Target change in volume per atom of GaAlN2 (P-4m2) via control of pressure

The question is at which pressure the change in volume per atom of GaAlN2 (P-4m2) equals -6.729 %, to within 0.200 %. It is answered by LDA calculations carried out in CP2K 2026.2. Runs are available only at the following settings: 4, 8, 12 and 16 GPa.

First run: setting 4 GPa, result -1.894 %. The initial run, at the outermost available setting, gave a value that is too high. One side of the range is left. 12 GPa is tried next and yields -5.216 %. Assuming a linear dependence between the last two runs gives 15.6 GPa. The closest setting available, 16 GPa, yields -6.688 %. This meets the target within the tolerance, which concludes the search.